**Tuning the volume per atom of CoCu (WC type) by biaxial strain in the (11-20) plane**

For CoCu (WC type) I look for the biaxial strain in the (11-20) plane that brings the volume per atom to 10.75 Å³ within 0.01 Å³. The runs are PBEsol calculations done in GPAW. Only the settings -2.4, -1.6, -0.8 and 0 % are open to calculation.

A first calculation at -0.8 % yields 10.91 Å³.

Because stretching a crystal usually gives it more volume, a value that is too high tells me which side to search. I choose -1.6 % and obtain 10.83 Å³.

From the last two runs, a straight line points to about -2.40 %. At -2.4 %, the nearest available setting, the result is 10.75 Å³.

This is within the tolerance, so I stop here.

The table below gathers every run from this entry, in the order I carried them out.

```
strain (%)  volume per atom (Å³)
-0.8                       10.91
-1.6                       10.83
-2.4                       10.75
```